The question considered is which share of Te replaced by Se brings the lattice parameter b of BiSb3Te6 (single layer) to 7.11 Å, with a tolerance of 0.02 Å. It is answered by PBEsol calculations in VASP 6.6.1. The search is restricted to the computed settings, namely 0, 16.7, 66.7, 83.3 and 100 %.

The first run, at 100 %, gives 6.98 Å. A value that is too low at the outermost setting leaves only one direction open. This was the outcome of the first run, and the search continued with 66.7 %, which gave 7.10 Å. The result is close enough to 7.11 Å, so no further runs are needed. The search took two runs.